**Screening films that contain selenium for a given electron affinity**

Using GPAW with PBEsol+D3(BJ), we calculate the electron affinity of 10 films that contain selenium one by one until one comes to 4.32 eV, within 0.05 eV. Before these calculations, all structures were relaxed with a different method, PBE.

Earlier calculations already provide the band gap for every candidate, listed here.

```
candidate         crystal structure                     film  band gap (eV)
Cd3TeSeS(100)                  Imm2                    8.9 Å            1.2
InCuSe2(110)                  I-42d                    6.2 Å            0.8
Hg3TeSe2(110)                     –   7 Å, Se at the surface            0.5
ZnHg2SeS2(11-20)               P3m1                    8.3 Å            1.0
SnSe2(001)                    Fd-3m                    8.3 Å            0.3
BaSeS(010)                       Cc                    9.8 Å            1.2
Cd5Te3Se2(110)                    –  12 Å, Se at the surface            1.0
Cd3Te2Se(10-10)                   –  12 Å, Se at the surface            1.0
BiSeCl(010)                    Pnma                    8.3 Å            2.0
BiSbSe3(100)                   Pnma                    5.8 Å            0.9
```

Earlier results for films that contain selenium show that those with a larger band gap mostly have a smaller electron affinity. This guides the choice of candidates. The first result, for Hg3TeSe2(110), is 4.91 eV. Too high. The next choice is ZnHg2SeS2(11-20), whose band gap of 1.0 eV is larger, and its result is 4.73 eV. This is too high, so the next candidate has a larger band gap: Cd3TeSeS(100), with 1.2 eV. It gives 4.34 eV. With this, the crystal that was looked for is found.